Using PBEsol in SIESTA, we look for the strain along [100] under uniaxial stress at which Ba2TiSnO6 (P4/mmm) reaches a minimum direct gap of 2.53 eV, allowing 0.01 eV either way. Only a fixed set of settings is available for runs, namely 0, +1, +2 and +3 %.

The first result, at 0 %, is 2.65 eV. The first run already used the setting at one end of the range, and the result came out too high. That leaves only the settings on one side, so the next run uses +1 %, which gives 2.59 eV. Drawing a straight line through the last two results puts the target near +2.0 %. We run the closest setting, +2 %, and get 2.52 eV. This falls inside the tolerance, so the search is finished.